**Worked example: which biaxial strain in the (001) plane yields the wanted density for ZrHfO4 (P-4m2)**

We want the biaxial strain in the (001) plane at which ZrHfO4 (P-4m2) has a density of 7.97 g/cm³. A deviation of up to 0.02 g/cm³ is acceptable. The calculations use PET-OMat-S in UPET 0.3.1. The calculations are limited to the settings 0, +1, +2 and +3 %.

The first run is at +3 %. It gives 7.72 g/cm³. Physics helps here: stretching a crystal usually lowers its density. The current value is too low. So we move to +2 %. Its result is 7.85 g/cm³. From the last two points, a straight line predicts the target at roughly +1.1 %. We choose +1 %, which is closest. The result is 7.97 g/cm³. This lies within the tolerance, so we are done.

The table below lists all runs described above. They appear in the order in which they were made.

<table>
<tr><th>strain (%)</th><th>density (g/cm³)</th></tr>
<tr><td>3</td><td>7.72</td></tr>
<tr><td>2</td><td>7.85</td></tr>
<tr><td>1</td><td>7.97</td></tr>
</table>